Matching a wanted mean nearest-neighbour distance among crystals that contain gallium

This section looks for one among 14 crystals that contain gallium with a mean nearest-neighbour distance of 2.4775 Å, within 0.0300 Å. Candidates are calculated one at a time with PET-OMat-S in UPET 0.3.1.

The table lists each candidate with its mean atomic mass, which is already known.

| candidate | structure | mean atomic mass (u) |
|---|---|---|
| MnGaRh2 | Heusler | 83 |
| Al2GaInSb4 | Cm | 91 |
| Ga6PN5 | P31m | 43 |
| GaGeSbSe4 | I-4m2 | 83 |
| AlGa7Au4 | Amm2 | 109 |
| Al3Ga3Bi2SbAs3 | Cm | 88 |
| Ga2SbP | R-3m | 73 |
| GaIn2P3 | P3m1 | 65 |
| Al2GaIn2Sb5 | Cm | 96 |
| AlGa6Sb7 | Cm | 93 |
| AlGaRu4O8 | F-43m | 45 |
| Al2Ga5InAs8 | Pm | 70 |
| AlGaS3 | Cc | 39 |
| Sc3Ga5N8 | P3m1 | 37 |

Among crystals that contain gallium, the mean atomic mass and the mean nearest-neighbour distance mostly rise together. So a higher mean atomic mass points to a larger mean nearest-neighbour distance. This guides the next choice.

1. AlGa6Sb7 is the first candidate. Its mean nearest-neighbour distance is 2.6911 Å.
2. Since this is too high, Ga2SbP is chosen next. Its mean atomic mass, 73 u, is lower. It gives 2.6606 Å.
3. The value is too high. So the search moves to a lower mean atomic mass. The next candidate is GaIn2P3 (65 u), which gives 2.4783 Å.

This is the crystal that was looked for. The search ends here.